Using PBE+U in VASP, we calculate the maximum atomic spin moment of candidates from a set of 13 crystals of three elements, one at a time, until one lies within 0.2 μB of 4.5 μB.

For each candidate, the volume per atom is known from previous calculations:

```
candidate           volume per atom (Å³)
EuHgCl4 (I4_1/a)                    28.6
MgCo5F12 (Cmmm)                     11.9
V2Cr3O8 (P2_1)                      11.4
Eu3Zn5Fe (R-3)                      22.7
SrV4O11 (R-3m)                      14.2
MnTl2F4 (P4_122)                    20.7
GdAlRh (Pnma)                       19.7
Na6FeO4 (P6_3mc)                    14.8
Mn2Bi2O7 (C2/m)                     16.4
Li6V7O14 (P-1)                       9.8
Gd4Ni3C5 (C2/m)                     15.2
CoSb2O6 (P4_2/mnm)                  11.7
CdCoO2 (Pbam)                       13.2
```

For crystals of three elements, earlier results suggest that the volume per atom and the maximum atomic spin moment rise together: a larger volume per atom mostly means a larger maximum atomic spin moment. The choice of candidate follows this rule.

The first candidate is MgCo5F12, and its maximum atomic spin moment comes out as 2.8 μB. That is too low, so we move to a crystal with a larger volume per atom: Mn2Bi2O7, at 16.4 Å³. It gives 4.4 μB. That matches the target within the tolerance, and the search ends with this crystal.